### Finding a target electron affinity among sheets that contain tellurium

Which of 14 sheets that contain tellurium has an electron affinity of 4.76 eV, within 0.06 eV? We calculate the electron affinity with LDA in SIESTA 5.4.2, one candidate at a time. Before these calculations, we relax the crystal structures with PBE+D3(BJ). From earlier calculations, each candidate has the following band gap:

\begin{tabular}{lrr}
\hline
candidate & form & band gap (eV) \\
\hline
Hf3TeSe5 & single layer & 0.3 \\
CuTe2Cl & 2 layers & 0.6 \\
WTeSe & 4 layers & 0.6 \\
GaGeTe & single layer & 0.8 \\
Sc2Te3 & 2 layers & 0.3 \\
Ga4Te2SeS & single layer & 1.5 \\
InTe & 3 layers & 0.6 \\
As2Te3 & 2 layers & 0.6 \\
Ga3Te2Se & single layer & 1.6 \\
CaAsTe3 & 3 layers & 0.5 \\
Bi2Te3 & 3 layers & 0.5 \\
Sc2Te2Se & single layer & 0.6 \\
CrSiTe3 & 2 layers & 0.4 \\
GaTe & 4 layers & 0.4 \\
\hline
\end{tabular}

Earlier results on sheets that contain tellurium point to a trend: where the band gap is larger, the electron affinity is mostly smaller. This trend guides the choice.

1. First we calculate GaGeTe, which gives an electron affinity of 4.25 eV.
2. That is too low, so we turn to a crystal with a smaller band gap: CrSiTe3, with 0.4 eV. It gives 4.76 eV.

This is the crystal we are looking for, so the search stops here.